# Matching a target minimum direct gap among crystals that contain selenium

The search covers 9 crystals that contain selenium. The goal is a minimum direct gap of 1.1 eV, within 0.1 eV. Each candidate is calculated in turn with PBEsol+U in Quantum ESPRESSO. Before these calculations, all crystal structures had been relaxed with r2SCAN. The mean atomic mass of each candidate is listed below. These values are already known.

```
candidate	structure	mean atomic mass (u)
Mg5SeS4	I-4m2	32.9
BaCu2Se2	I4/mmm	84.5
GaCuSiSe4	I-4	68.2
GaAgSiSe4	I-4	74.5
LiGaSiSe4	I-4	60.1
Zn5Se2S3	R3m	58.1
MgZnSe2	R-3m	61.9
GaAuSiSe4	I-4	87.2
Zn5SeS4	I-4m2	53.4
```

For crystals that contain selenium, earlier results link mean atomic mass and minimum direct gap. A higher mean atomic mass usually comes with a smaller minimum direct gap. The next candidate is chosen on this basis.

First comes GaAgSiSe4, with a minimum direct gap of 1.8 eV.

This is above the target. A candidate with a higher mean atomic mass is needed, and GaAuSiSe4 (87.2 u) is chosen. It gives 1.1 eV.

This crystal matches the target. The search ends after two runs.